# Biaxial strain in the (001) plane as a control on the mean nearest-neighbour distance of Si7Sn9 (Cm)

Using r2SCAN in VASP 6.6.1, we searched for the biaxial strain in the (001) plane giving a mean nearest-neighbour distance of 2.600 Å for Si7Sn9 (Cm), to within 0.002 Å. Only the settings 0, +1.2, +2.4 and +3.6 % were accessible to the calculations.

The search began at 0 %, with a result of 2.576 Å. +1.2 % came next and gave 2.588 Å. It was chosen because the value had been too low and stretching a crystal usually moves its atoms apart.

From a straight line through the last two points, the target lay at about +2.4 %. The run at +2.4 %, the nearest setting, gave 2.599 Å. That result lay close enough to the target of 2.600 Å, so no further runs were made.

The table below lists all runs described above, in the order in which they were made.

| strain (%) | mean nearest-neighbour distance (Å) |
|---|---|
| 0 | 2.576 |
| 1.2 | 2.588 |
| 2.4 | 2.599 |